Setting the density of AlAuTeSe (Pmm2) by adjusting the pressure

This page records a search for the pressure at which the density of AlAuTeSe (Pmm2) comes to 8.704 g/cm³, with a tolerance of 0.060 g/cm³. All runs use PBE+D3(BJ) in VASP. The set of possible runs is fixed: 0, 2, 4, 6 and 8 GPa.

At 0 GPa, the first value obtained is 7.539 g/cm³. The current value is too low. It is known that pressure raises the density, so 2 GPa is the sensible next step. The run at 2 GPa gives 7.928 g/cm³.

From a straight line through the last two runs, the target should lie near 6.0 GPa. A run at 6 GPa, the nearest setting on offer, gives 8.471 g/cm³. Drawing a straight line through the last two results puts the target at roughly 7.7 GPa. We therefore run at 8 GPa, the closest setting available, and get 8.690 g/cm³. That is within the tolerance, and the search is complete.